At which thickness of a film with (111) faces does the electron affinity of Rb2S (antifluorite) reach 1.016 eV, within 0.008 eV? This is answered with PBE+D4 calculations in CP2K. r2SCAN was used beforehand to relax the crystal structures. Calculations can be carried out only at the following settings: 4.5, 9, 13.6 and 18.1 Å.

Starting at 18.1 Å, the result is 0.988 eV. With the first run at the end of the available range and its result too low, all remaining candidates lie on one side. 13.6 Å is tried next and gives 1.012 eV. That result lies within the tolerance, so the search stops here after two runs.